To find which of 12 crystals that contain barium has an elastic constant C12 of 106 GPa within 3 GPa, I calculated the candidates one by one with PBEsol in GPAW. From earlier calculations, I have the following values of formation energy for the candidates.

| candidate | formation energy (eV/atom) |
|---|---|
| BaMg4 (I4/mmm) | 0.02 |
| BaSnP2O8 (P-3m1) | -2.37 |
| Ba2HF3 (R3m) | -3.02 |
| BaPdO2 (P4/mmm) | -1.58 |
| Ba3SeO2 (P-3m1) | -2.28 |
| Ba2CaMoO6 (Fm-3m) | -2.75 |
| BaSrTi2O6 (Fm-3m) | -3.20 |
| BaMg2Bi2 (P-3m1) | -0.65 |
| Ba3Ge2 (P4_32_12) | -0.57 |
| BaGaGeH (P3m1) | -0.54 |
| BaAlS2F (P4/mmm) | -2.08 |
| Ba2TiNbO6 (Fm-3m) | -3.09 |

I picked the next candidate using a trend seen in earlier results for crystals that contain barium, where those with a higher formation energy mostly have a lower elastic constant C12. For the first candidate, BaSnP2O8, the calculation gives 77 GPa. Because this is too low, I picked BaSrTi2O6 next, with a lower formation energy (-3.20 eV/atom). The calculation yields 108 GPa. This crystal is therefore the one I was looking for.